## SiS2 (I-42d): finding the right biaxial strain in the (001) plane for a target minimum direct gap

So for SiS2 (I-42d), we're looking for the biaxial strain in the (001) plane where the minimum direct gap comes out at 2.983 eV, within 0.020 eV. The runs are PBE+D3(BJ), done in CP2K 2026.2. Runs are possible at -4.5, -3, -1.5 and 0 %. That's the full list.

The first run is at 0 %, and it gives 3.014 eV. Too high at the extreme setting. So we can drop that end and look only the other way. -3 % is next. The result is 2.860 eV. We know it's between -3 % and 0 %. Try -1.5 %. That gives 2.931 eV. No setting hits the target. 2.983 eV falls between the results of -1.5 % and 0 %, which are neighbours. Both miss the tolerance. 0 % comes closest, at 3.014 eV. Drawing a line between them, we would hit the target near -0.6 %.